Using r2SCAN in VASP 6.6.1, the surface energy was computed candidate by candidate to find, among 10 films with (110) faces that contain mercury, one at 0.579 J/m² within 0.020 J/m². For each candidate, the mean nearest-neighbour distance had been obtained in earlier calculations. These values are shown below.

| candidate | crystal structure | film | mean nearest-neighbour distance (Å) |
|---|---|---|---|
| LiHg(110) | CsCl type | 9.2 Å | 2.82 |
| CdHgS2(110) | Pmn2_1 | 14.6 Å | 2.50 |
| CaHg(110) | CsCl type | 7.9 Å | 3.21 |
| CsYHgSe3(110) | Cmcm | 8.1 Å | 2.81 |
| HgS(110) | zinc blende | 16.6 Å | 2.50 |
| HgSe(110) | zinc blende | 8.7 Å | 2.60 |
| YHg(110) | CsCl type | 13.0 Å | 3.17 |
| HgTe(110) | zinc blende | 9.2 Å | 2.77 |
| KHg2(110) | Imma | 4.3 Å | 3.24 |
| HgCdTe2(110) | Pmc2_1 | 8.0 Å | 2.77 |

The selection relied on a trend observed earlier for films with (110) faces that contain mercury: where the mean nearest-neighbour distance was larger, the surface energy was mostly higher as well. The first candidate was YHg(110), with a calculated surface energy of 0.999 J/m². Since the value exceeded the target, the next candidate was chosen with a smaller mean nearest-neighbour distance. The calculation for HgTe(110) (2.77 Å) yielded 0.139 J/m². To raise the result, we selected LiHg(110), whose mean nearest-neighbour distance of 2.82 Å was larger, and obtained 0.567 J/m². This crystal was accordingly the one sought, and no further candidates were examined after three runs.